Which biaxial strain in the (001) plane gives V4GaS8 (F-43m) an in-plane stress of 1.2 GPa, within 0.2 GPa? Runs with r2SCAN in VASP 6.6.1 settle it. The available settings are -1.5, -0.75, +0.75 and +1.5 %, and no others.

Starting point: −0.75 %, giving −1.2 GPa. The current result is too low. Because more stretching needs more tensile stress, the step goes to +0.75 %. It gives 1.1 GPa. That meets the target 1.2 GPa within the tolerance. Search complete after two runs.